The question is at which pressure the density of BaSe (rock salt) reaches 5.9 g/cm³, to within 0.1 g/cm³. Calculations with UPET 0.3.1 at the PET-OMAD-S level are used to answer it. Calculations are, however, available only at 0, 2, 4 and 8 GPa, so the answer must be drawn from these settings alone.

At 0 GPa, the calculation yields 5.1 g/cm³. It is known that pressure raises the density. As the result obtained so far is too low, the search moves accordingly to 4 GPa, where the value is 5.5 g/cm³. Drawing a straight line through the two most recent results, one expects the target at roughly 8.0 GPa. At 8 GPa, the nearest available setting, the value is 5.9 g/cm³. This falls within the tolerance, and the search concludes after three runs.